One at a time, candidates from 10 crystals that contain oxygen are calculated with optB86b-vdW in VASP, until one shows a degree of spin polarisation near the Fermi level of 92.74 % within 3.00 %. Before these calculations, the structures were relaxed with a different method, PBEsol. The table below gives the mean atomic mass of every candidate, which is known in advance.

| candidate | structure | mean atomic mass (u) |
|---|---|---|
| LaFeO3 | cubic perovskite | 49 |
| LaVO3 | cubic perovskite | 48 |
| Sr2NbRuO6 | I4/m | 47 |
| BaRuO3 | cubic perovskite | 57 |
| Sr2RuSnO6 | I4/m | 49 |
| Fe2O3 | R-3c | 32 |
| Sr2HfRuO6 | I4/m | 55 |
| La2NiO4 | I4/mmm | 57 |
| AlFeBi2O6 | P4/mmm | 60 |
| Sr2ZrRuO6 | I4/m | 46 |

In earlier results for crystals that contain oxygen, mean atomic mass and degree of spin polarisation near the Fermi level have mostly moved in opposite directions, a higher mean atomic mass going with a lower degree of spin polarisation near the Fermi level. This helps decide which candidate to try.

First, LaVO3 is calculated. Its degree of spin polarisation near the Fermi level is 24.58 %. To bring the value up, a crystal with a lower mean atomic mass is chosen: Fe2O3, at 32 u. It gives 99.77 %. To bring the value down, a crystal with a higher mean atomic mass is chosen: Sr2ZrRuO6, at 46 u. It gives 92.12 %. With this result the target is met, and the search among the crystals is complete.